## The biaxial strain in the (10-10) plane needed for a given density of ZrN (NiAs type)

For ZrN (NiAs type), the question is which biaxial strain in the (10-10) plane gives a density of 7.12 g/cm³, with a tolerance of 0.01 g/cm³. The runs use PBE in VASP 6.6.1. Calculations are available only at 0, +0.75, +1.5 and +2.25 %.

At 0 %, the first calculation gives 7.20 g/cm³.

So far the value is too high. It is known that stretching a crystal usually lowers its density, and this points to +0.75 % as the next setting. The calculation there gives 7.12 g/cm³.

This meets the target of 7.12 g/cm³ within the tolerance, which ends the search.